Here's the question. At what strain along [001] under uniaxial stress does the volume per atom of MoB (I4_1/amd) reach 10.00 Å³, within 0.01 Å³? We answer it with HSE06 calculations in the unnamed code. Runs are possible at -4.5, -3, -1.5 and 0 %. That's the full list.

The first run is at −4.5 %, and it gives 9.92 Å³. So far the value is too low. We know that stretching a crystal usually gives it more volume. So the next setting is −1.5 %. It gives 10.06 Å³. Draw a straight line through the last two runs. It hits the target at about −2.8 %. The nearest setting we can use is −3 %. There we get 9.99 Å³. That is inside the tolerance. We end the search after three runs.